This section determines the pressure that brings the band gap of ZrHf2O6 (I4/mmm) to 3.529 eV within 0.008 eV. The calculations use PBEsol in VASP. We can run the calculation only at 0, 4, 8 and 12 GPa.

The first run, at 0 GPa, gives 3.504 eV. An extreme setting starts the search, and its result falls short of the target. This leaves candidates on one side only. Among them, 8 GPa comes next and gives 3.579 eV. The last two runs, joined by a straight line, point to roughly 2.7 GPa. We choose 4 GPa, the nearest available setting, and find 3.543 eV. The target 3.529 eV falls between the results for 0 GPa and 4 GPa, which neighbour each other among the settings. Since neither result lies within the tolerance, the search ends with 4 GPa as the closest setting, at 3.543 eV. A straight line between the two results reaches the target near 2.6 GPa.